## Finding the biaxial strain in the (11-20) plane that gives ZrCo2Si6 (P-3m1) the wanted strain normal to the plane

For ZrCo2Si6 (P-3m1), we search for the biaxial strain in the (11-20) plane that gives a strain normal to the plane of 1.956 % within 0.200 %, calculating each setting with PBE in Quantum ESPRESSO 7.5. Keep in mind that calculations are available only at -2, -1, +1 and +2 %, so the answer has to be one of these settings.

The first run, at −1 %, gives 0.909 %. So far the result is too low. Recall that a crystal that is stretched in a plane usually gets thinner across it. Following that, we try −2 % next and obtain 1.824 %. The result lies within the tolerance, and we are done.